At which pressure does the band gap of In2Ge2O7 (C2/m) come to 1.500 eV, within 0.040 eV? The question is addressed by calculations with revPBE, carried out in SIESTA 5.4.2. Because the runs were restricted to 0, 3, 6 and 12 GPa, intermediate settings are not considered here.

The first run, at 0 GPa, gives 1.410 eV. Because the opening run at the extreme end of the range already produced a value below the target, the search could move in one direction only. At 3 GPa the result was 1.613 eV. The target 1.500 eV falls between the results for 0 GPa and 3 GPa, which are adjacent settings. Both miss the tolerance. Closest: 0 GPa, at 1.410 eV. A straight line between the two results crosses the target near 1.3 GPa.